Search over strain along [0001] under uniaxial stress for Ni3W2Si (P6_3/mmc). Goal: mean nearest-neighbour distance = 2.4336 Å within 0.0008 Å. Runs: r2SCAN+rVV10, the unnamed code. Runs are available only at -1.5, -1, -0.5 and 0 %.

The first calculation, at -0.5 %, gives 2.4398 Å.

The result is too high, and stretching a crystal usually moves its atoms apart. That points to -1 %, which was run next and gives 2.4336 Å. This is within the tolerance around the target of 2.4336 Å, so the search ends here after two runs.